## Finding a crystal with a set longitudinal speed of sound among crystals that contain antimony

The target is a longitudinal speed of sound of 4.35 km/s, within 0.04 km/s. The candidates are 15 crystals that contain antimony. Each run uses PET-OMAD-S in UPET on one candidate.

The mean atomic mass is known for all candidates. The table lists it.

| candidate | structure | mean atomic mass (u) |
|---|---|---|
| Li9BiSb2 | Immm | 42.91 |
| Al2InSb3 | Imm2 | 89.01 |
| Ga3In2Sb3N8 | Pm | 57.26 |
| GaAlSb2 | Pmc2_1 | 85.06 |
| AlIn6Sb7 | I-4m2 | 112.02 |
| AlGa3InSb5 | R3m | 95.98 |
| Ga5Sb4As | R3m | 91.06 |
| AgSbTeSe | R3m | 109.05 |
| AlGaSbAs | C2/m | 73.35 |
| Al2In3SbAs4 | Cm | 81.99 |
| AlGaIn4Sb6 | P3m1 | 107.21 |
| TaAl2SbO8 | P2 | 40.39 |
| CaMg2Sb2 | P-3m1 | 66.44 |
| MgGeSbAs | I2_12_12_1 | 73.40 |
| In4SbAs3 | P-43m | 100.73 |

For crystals that contain antimony, earlier results link mean atomic mass and longitudinal speed of sound. A higher value of one mostly comes with a lower value of the other. The choice of candidates follows this.

The first candidate is TaAl2SbO8. Its longitudinal speed of sound comes out as 7.20 km/s. This is above the target. The next crystal is AlIn6Sb7, whose mean atomic mass of 112.02 u is higher. It gives 3.66 km/s. The last two results define a straight line. It reaches the target at a mean atomic mass of about 98.06 u. AlGa3InSb5 is nearest among those left, at 95.98 u, and it gives 3.86 km/s. A linear estimate from the last two results gives a mean atomic mass of about 56.68 u. The closest remaining candidate is Ga3In2Sb3N8, with 57.26 u. Its result is 4.67 km/s. A straight line through the last two results puts the target at a mean atomic mass of about 72.56 u. Among the remaining candidates, AlGaSbAs comes nearest, at 73.35 u. It gives 4.29 km/s. The result is too low. So the search turns to a lower mean atomic mass. The choice is CaMg2Sb2, at 66.44 u. Its result is 4.35 km/s. The tolerance is met. The search ends after six runs.